Which of 9 crystals that contain titanium has a density of 12.7 g/cm³, within 0.3 g/cm³? To find out, the density is calculated with PBEsol+D3 in GPAW 26.7.0, one candidate at a time.

The mean atomic masses of all candidates are known from the start:

| candidate | structure | mean atomic mass (u) |
|---|---|---|
| TiPd | CsCl type | 77 |
| TiAl | CsCl type | 37 |
| TiSe2 | CdI2 type | 69 |
| TiSi | Cmmm | 38 |
| TiAg | P4/nmm | 78 |
| TiRh | CsCl type | 75 |
| TiPt3 | Cu3Au type | 158 |
| Ti2O | CdI2 type | 37 |
| Ti3Sn | Fm-3m | 66 |

Among crystals that contain titanium, a higher mean atomic mass has mostly gone with a higher density in earlier results, and the search uses this to pick candidates. The search starts with TiSi, whose density turns out to be 4.6 g/cm³. Since the result is too low, the search turns to TiAg, whose mean atomic mass is higher at 78 u. Its result is 8.1 g/cm³. The result lies below the target. We move to a crystal with a higher mean atomic mass, TiPt3 (158 u), and get 18.3 g/cm³. TiAg gave the closest result, 8.1 g/cm³, but it does not settle the question. The runs so far and the rule guiding the search suggest that the crystal in question would have a mean atomic mass from 78 u to 158 u. No untried candidate falls within those bounds, so the search ends here without a hit.